### Finding the biaxial strain in the (0001) plane that gives Al3As2P (P3m1) the right mean nearest-neighbour distance

The question is which biaxial strain in the (0001) plane gives Al3As2P (P3m1) a mean nearest-neighbour distance of 2.4020 Å, within a tolerance of 0.0020 Å. Each step is a calculation with r2SCAN, carried out in GPAW 26.7.0. Because runs can only be performed at -2.4, -1.2, 0, +1.2 and +2.4 %, the question comes down to choosing among these settings.

Starting at 0 %, the calculation returns 2.4150 Å. It is known that stretching a crystal usually moves its atoms apart. Since the value found so far is too high, the search shifts accordingly to −2.4 %, where the result is 2.3901 Å.

On a linear estimate, the target lies at about −1.3 %. The nearest setting that can be used is −1.2 %, and it gives 2.4024 Å. This result is close enough to the target of 2.4020 Å, and the search stops.